AlCo (CsCl type): setting the volume per atom by biaxial strain in the (110) plane

We want to know at what biaxial strain in the (110) plane the volume per atom of AlCo (CsCl type) comes to 11.32 Å³, give or take 0.01 Å³. To find out, we run PET-MAD-S 1.6 in UPET 0.3.1. You can pick from -0.5, 0, +0.5 and +1 %, and no other settings are possible for the runs.

Starting at 0 %, we obtain 11.22 Å³. A value that is too low has to be corrected, and because stretching a crystal usually gives it more volume, the correction means going to +1 %. That run gives 11.40 Å³. The linear estimate from the last two runs is about +0.56 %. At +0.5 %, the nearest available setting, we get 11.31 Å³. The result lies within the tolerance, which completes the search.